**Screening crystals that contain nitrogen for a wanted minimum direct gap**

Using Quantum ESPRESSO 7.5 with rev-vdW-DF2, candidates among 8 crystals that contain nitrogen are calculated one by one until one has a minimum direct gap of 0.8 eV, within 0.1 eV. The crystal structures were relaxed beforehand with PBE. Candidates with their known mean atomic mass:

| candidate | structure | mean atomic mass (u) |
|---|---|---|
| SiGe5N8 | Pm | 35.95 |
| Sc4Ga3BN8 | Pm | 31.99 |
| V3Bi3N8 | Pm | 63.70 |
| SrMg2N2 | P-3m1 | 32.85 |
| B2PN | P3m1 | 16.65 |
| V3Sb3N8 | Pm | 45.01 |
| Al3InN4 | P-43m | 31.47 |
| Ga3AlN4 | P3m1 | 36.52 |

Choice of candidate uses a trend from earlier results: among crystals that contain nitrogen, those with a higher mean atomic mass mostly have a smaller minimum direct gap.

1. Beginning with SiGe5N8 gives 2.2 eV.
2. To bring the value down, V3Bi3N8 is chosen (mean atomic mass 63.70 u, higher). Result: 0.8 eV.

Close enough to 0.8 eV, so this crystal is the answer. Stopped after two runs.